### Tuning the density of LuNi2 (cubic Laves) by strain along [001] under uniaxial stress

Search over strain along [001] under uniaxial stress for LuNi2 (cubic Laves). Goal: density = 11.413 g/cm³ within 0.005 g/cm³. Runs: PET-OMAD-S, UPET. Runs are available only at -1.6, -0.8, 0, +0.8 and +1.6 %.

First run at -1.6 % gives 11.464 g/cm³.
Because stretching a crystal usually lowers its density, a value that is too high calls for a step toward -0.8 %. Run at -0.8 %: 11.438 g/cm³.
A line through the last two results gives about -0.03 %. Nearest setting is 0 %, result 11.411 g/cm³.
That meets the tolerance. No further runs needed.